## Adjustment of biaxial strain in the (001) plane to meet a strain normal to the plane specification for CaMnFeP2 (I-4m2)

To find the biaxial strain in the (001) plane that brings the strain normal to the plane of CaMnFeP2 (I-4m2) to 2.022 % (within 0.300 %), a series of PBE calculations was run in VASP. Only the following settings can be checked: -2, -1, +1 and +2 %.

A first calculation at -2 % returns 2.634 %. At this stage the value is too high. Given that a crystal that is stretched in a plane usually gets thinner across it, +1 % is the setting to try. It returns -0.933 %. Between -2 % and +1 % the target is crossed. A run at -1 % gives 1.198 %. For the neighbouring settings -2 % and -1 %, the results sit on either side of 2.022 %, but neither lies within tolerance. The search closes here without a match. Nearest is -2 % at 2.634 %, and linear interpolation suggests about -1.6 %.